For 9 crystals of three elements, the elastic constant C13 is calculated successively with PET-OMAD-S in UPET until one is found with a value of 151.59 GPa, within 5.00 GPa. The mean nearest-neighbour distances of the candidates are known from previous calculations and are given below.

```
candidate,structure,mean nearest-neighbour distance (Å)
HfSiO4,I4_1/a,1.736
AlCuAg,I4mm,2.589
LaIn2N3,P-3m1,2.388
BaLiSb,P6_3/mmc,3.077
TaSiGe2,P-4m2,2.428
Sn3Te2S,P-3m1,3.014
W5MoN6,P3m1,1.979
AlIn4Sb5,R3m,2.771
MgSiN2,P3m1,1.786
```

Among crystals of three elements, previous calculations indicate that a larger mean nearest-neighbour distance generally accompanies a lower elastic constant C13. The search is directed accordingly.

The first candidate is LaIn2N3, and its elastic constant C13 comes out at 37.02 GPa. As the result is too low, MgSiN2 is chosen next, its mean nearest-neighbour distance of 1.786 Å being smaller. It produces 69.21 GPa. Because this value is below the target, the next calculation concerns HfSiO4, whose mean nearest-neighbour distance is smaller, at 1.736 Å. It returns 152.11 GPa. This crystal thus satisfies the condition of the search, which ends here.